Aim: among 8 crystals of space group P3m1, find one with an effective hole mass of 0.465 mₑ (tolerance 0.010 mₑ). Each candidate is calculated in turn with rSCAN, using VASP. Geometries: taken from a prior relaxation with r2SCAN.

From previous calculations, the minimum direct gap of each candidate is as follows.

```
candidate    minimum direct gap (eV)
AlIn2AsP2                      1.423
Al3Ga3Sb5As                    0.356
LaLuO3                         4.829
AlGaIn6N8                      0.690
Mg5Hg3SeS7                     0.946
AlGaInAs3                      0.591
Al3Ga3AsP5                     1.826
Zn2BeS3                        3.382
```

Earlier results for crystals of space group P3m1 show that those with a larger minimum direct gap mostly have a larger effective hole mass. Used this to choose the next candidate.

First candidate: LaLuO3, effective hole mass 1.226 mₑ. Too high, so next a crystal with a smaller minimum direct gap: AlIn2AsP2 (minimum direct gap 1.423 eV), which gives 0.211 mₑ. From a linear estimate the target should lie at a minimum direct gap of about 2.275 eV. The nearest candidate still untried is Al3Ga3AsP5, at 1.826 eV, which gives 0.354 mₑ. Going to a larger minimum direct gap because the value is too low: Zn2BeS3, minimum direct gap 3.382 eV, result 0.463 mₑ. This is the crystal sought (target 0.465 mₑ). Search stopped after four runs.